The task is to identify which of 14 crystals that contain scandium has a band gap within 0.100 eV of 1.302 eV, calculating the band gap with r2SCAN in VASP 6.6.1 for one candidate at a time. Crystal structures were taken from earlier PBE relaxations. The mean atomic mass of each candidate, known beforehand, is listed here.

| candidate | mean atomic mass (u) |
|---|---|
| Sc2PbTe4 (Pnma) | 115.36 |
| ScAu3 (P6_3/mmc) | 158.97 |
| SrSc2TiO6 (R32) | 32.14 |
| ScAlO3 (R3m) | 23.99 |
| LuScS3 (R-3c) | 63.22 |
| YScO3 (P6_3/mmc) | 36.37 |
| ScAlIn2N4 (Pmmm) | 44.70 |
| ScAlGaN3 (I4mm) | 30.61 |
| ScGa2InN4 (R3m) | 44.41 |
| ScTlTe2 (R-3m) | 126.13 |
| ScGaIn2N4 (Cmmm) | 50.04 |
| ScTi2TaO8 (I-4) | 37.47 |
| ScNi5 (P6/mmm) | 56.40 |
| Sc3InN4 (R-3m) | 38.21 |

Earlier results show a trend for crystals that contain scandium. Those whose mean atomic mass is higher mostly have a smaller band gap, and this guides the selection.

1. We start with ScGaIn2N4: 0.879 eV.
2. That is too low, so a crystal with a lower mean atomic mass comes next: ScTi2TaO8, with a mean atomic mass of 37.47 u. It gives 3.257 eV.
3. A linear estimate from the last two results points to a mean atomic mass near 47.80 u. The closest remaining candidate is ScAlIn2N4, at 44.70 u, with 1.306 eV.

With this result the crystal in question is found, after three runs.